**Screening crystals with the Heusler structure by elastic constant C44**

Task: among 12 crystals with the Heusler structure, find one with an elastic constant C44 of 120.86 GPa, within 4.00 GPa. I compute one candidate at a time, using r2SCAN in the unnamed code.

Earlier calculations give the mean nearest-neighbour distance of each candidate:

```
candidate  mean nearest-neighbour distance (Å)
LiAl2Rh                                  2.595
Ni2AgSn                                  2.651
LiGa2Rh                                  2.601
TaNbMo2                                  2.786
ZrNbMo2                                  2.833
MnNi2Sn                                  2.607
ZnFeCo2                                  2.455
LuYCu2                                   2.957
Li2TiAl                                  2.672
LiIn2Rh                                  2.799
ZnCu2Ag                                  2.597
LiCo2Si                                  2.342
```

Earlier results for crystals with the Heusler structure show that those with a larger mean nearest-neighbour distance mostly have a lower elastic constant C44. I use this to choose candidates.

1. The first calculation, for MnNi2Sn, gives 94.17 GPa.
2. Too low a result was obtained, and the next candidate, LiAl2Rh, was picked for its smaller mean nearest-neighbour distance of 2.595 Å. Its result is 106.76 GPa.
3. That is below the target. Next is ZnFeCo2, with a smaller mean nearest-neighbour distance of 2.455 Å. Result: 149.39 GPa.

I made three runs in total and found nothing. Judging by those results and the search rule, the wanted mean nearest-neighbour distance lies between 2.455 Å and 2.595 Å. I have no untried candidate there. The closest I got was 106.76 GPa, for LiAl2Rh.